### Finding a crystal with a chosen minimum direct gap among crystals that contain silicon

The question in this section is which of 12 crystals that contain silicon has a minimum direct gap of 3.8 eV, to within 0.2 eV. The minimum direct gap was calculated one candidate at a time with HSE06 in the unnamed code. The mean atomic mass of each candidate is already known and is listed in the table below.

| candidate | mean atomic mass (u) |
|---|---|
| TiSiO4 (F-43m) | 23.32 |
| SrSiO3 (cubic perovskite) | 32.74 |
| BaSiO3 (cubic perovskite) | 42.68 |
| SiO2 (C222_1) | 20.03 |
| ZnSiP2 (I-42d) | 38.85 |
| HfSiO4 (F-43m) | 45.10 |
| SiO2 (P3_221) | 20.03 |
| SiS2 (P3_221) | 30.74 |
| TiSiC2 (P-4m2) | 24.99 |
| SiC (P6_3mc) | 20.05 |
| SiGe (P6_3mc) | 50.36 |
| SiPbO4 (F-43m) | 49.88 |

The choice of candidates was guided by earlier results for crystals that contain silicon, in which a higher mean atomic mass is mostly accompanied by a smaller minimum direct gap.

1. The search started with SiO2 (P3_221), giving a minimum direct gap of 8.0 eV.
2. As this is too high, a crystal with a higher mean atomic mass was needed, and BaSiO3, at 42.68 u, gives 3.3 eV.
3. A linear estimate based on the last two results suggests a mean atomic mass of about 40.27 u. Of the remaining crystals, ZnSiP2 (38.85 u) lies nearest to this, and its result is 2.0 eV.
4. ZnSiP2 gives a result further from the target, which goes against the rule of thumb and shows that the mean atomic mass is not all that counts. The search continues below. Since the result is too low, I moved to SiS2, whose mean atomic mass is lower at 30.74 u, and this gives 3.7 eV.

This lies close enough to the target of 3.8 eV, so the search ended with this crystal after four runs.